## Finding the share of Zn replaced by Hg that gives ZnS (zinc blende) the longitudinal speed of sound we want

Our goal here is a longitudinal speed of sound of 5.517 km/s for ZnS (zinc blende), within 0.100 km/s. We vary the share of Zn replaced by Hg and calculate each setting with PBEsol in VASP 6.6.1. The runs are limited to 0, 25, 50, 75 and 100 %, and nothing in between.

At 75 %, our first calculation gives 3.591 km/s. That lands below the target. To see which way to go, we run a second time at 50 % and get 4.025 km/s. Good direction, too short a step. We go further, to 25 %, and get 4.580 km/s. We move in the right direction, just not far enough. Next comes 0 %, and it gives 5.456 km/s. We now hit 5.517 km/s within the tolerance, which finishes the search after four runs.